Which thickness of a film with (10-10) faces gives BeO (wurtzite) an electron affinity of 1.37 eV, within 0.01 eV? This is determined with PBEsol in VASP. Calculations can be run at 4.7, 9.3, 14 and 18.7 Å only.

A first run at 14 Å yields 1.32 eV. This is too low, and one run does not show which way to go. A second run at 4.7 Å gives 1.45 eV. The target lies between the results at 4.7 Å and 14 Å, so 9.3 Å is next. It gives 1.36 eV. That is close enough to the target, so the search stops here.